For HfSnSe2S2 (P3m1), the aim is a minimum direct gap of 1.55 eV within 0.01 eV, reached by varying the biaxial strain in the (0001) plane. The runs use r2SCAN+rVV10 in VASP. Calculations are available only at the settings -3, -1.5, 0, +1.5 and +3 %.

Starting at 0 %, the calculation returns 1.62 eV. This value is too high, and a single run does not show which direction to take, so a second run is made at +1.5 %. It gives 1.67 eV. A linear estimate from the last two results places the target near -2.1 %. The closest setting available, -1.5 %, yields 1.55 eV. The result therefore matches the target of 1.55 eV within the tolerance, and no further runs are needed.

The runs are summarized below in the sequence in which they were made.

```json
[
  {"strain (%)": 0, "minimum direct gap (eV)": 1.62},
  {"strain (%)": 1.5, "minimum direct gap (eV)": 1.67},
  {"strain (%)": -1.5, "minimum direct gap (eV)": 1.55}
]
```